### Tuning the density of LaPt3B (P6/mmm) by biaxial strain in the (0001) plane

At which biaxial strain in the (0001) plane does the density of LaPt3B (P6/mmm) come to 14.268 g/cm³, within 0.020 g/cm³? Calculations with MACE-MPA-0 in MACE answer this. Runs are available only at the following settings: -1.6, -0.8, 0, +0.8 and +1.6 %.

The first run, at 0 %, gives 14.180 g/cm³. The value so far is too low. Since stretching a crystal usually lowers its density, the next setting to try is −1.6 %, and it gives 14.366 g/cm³. Drawing a straight line through the last two results puts the target near −0.76 %. The closest setting on offer is −0.8 %, and it gives 14.273 g/cm³. The result lies within the tolerance, and the search is finished.